# CeN (rock salt): finding the biaxial strain in the (111) plane that gives the wanted volume per atom

The task: find the biaxial strain in the (111) plane at which CeN (rock salt) has a volume per atom of 15.646 Å³, within 0.020 Å³. We use PBEsol in VASP for each run. Keep the available settings in mind. They are -1, -0.5, 0, +0.5 and +1 %, and nothing in between.

We start at +0.5 %. The result is 15.600 Å³.

The last value was too low. Since stretching a crystal usually gives it more volume, the right move is toward +1 %. The result there is 15.681 Å³. Neither +0.5 % nor +1 % gives a result within the tolerance. These two settings sit next to each other, and 15.646 Å³ lies between what they give. So there is no setting left to try. The nearest result comes from +1 %: 15.681 Å³. Joining the two results with a straight line gives about +0.78 % for the target.